The aim is the share of Ti replaced by Ta at which TiB2 (P6/mmm) has a density of 4.430 g/cm³, within 0.400 g/cm³. Runs with PBEsol in Quantum ESPRESSO are used to find it. Runs are available only at 0, 33.3, 66.7 and 100 %.

The run at 100 % comes first and gives 12.421 g/cm³. With the extreme setting, the first result was too high. The search therefore continued on the one remaining side with 66.7 %, which gave 9.936 g/cm³.

Still short of the target after a step in the right direction, the search moves on to 0 %: 4.593 g/cm³. The value is close enough to the target, so no further run is needed. The search took three runs.